**Setting the share of Zn replaced by Mg to obtain a given lattice parameter c for ZnS (wurtzite)**

The aim is to find the share of Zn replaced by Mg that brings the lattice parameter c of ZnS (wurtzite) to 6.25 Å within 0.01 Å. We calculate this with PBEsol in VASP. We compute this quantity only at 0, 16.7, 50, 83.3 and 100 %.

A first calculation at 0 % gives 6.21 Å. The search starts at one end of the range, where the value turns out too low. The remaining settings all lie on one side, and the run with 16.7 % returns 6.25 Å. This run satisfies the tolerance and completes the search.